Selecting one of the crystals of three elements by its transverse speed of sound

Among 12 crystals of three elements, I looked for one with a transverse speed of sound of 3.45 km/s within 0.10 km/s, calculating the transverse speed of sound with MACE-MPA-0 in MACE for one candidate at a time. The mean atomic mass of each candidate is already known and is listed in the table below.

```
candidate,structure,mean atomic mass (u)
HfGa4O8,C2/m,45.0
Ti2CrN3,C2/c,31.6
Y2InTl5,I4/mmm,164.3
CsTe2Se6,R-3m,95.8
Si10GePb,Cm,46.7
Sc4AlN5,R-3m,27.7
Ti3Fe3Sn2,P-6m2,68.6
SnPb3S4,Cmmm,108.6
Ni2AgAu,P2/m,105.6
CoNiRu,Pmm2,72.9
YCo4Ni,Cmmm,63.9
SnSiO4,Pnc2,35.1
```

I chose candidates using a trend seen in earlier results for crystals of three elements: those with a higher mean atomic mass mostly have a lower transverse speed of sound.

My first calculation was for Sc4AlN5, giving 5.98 km/s. That is too high. Moving to a higher mean atomic mass, I calculated Ni2AgAu, whose mean atomic mass is 105.6 u, and found 2.03 km/s. A linear estimate from the last two results places the target near a mean atomic mass of 77.6 u. The nearest remaining candidate is CoNiRu, with 72.9 u, which gave 3.43 km/s. With this result inside the tolerance, I identified this crystal as the one sought.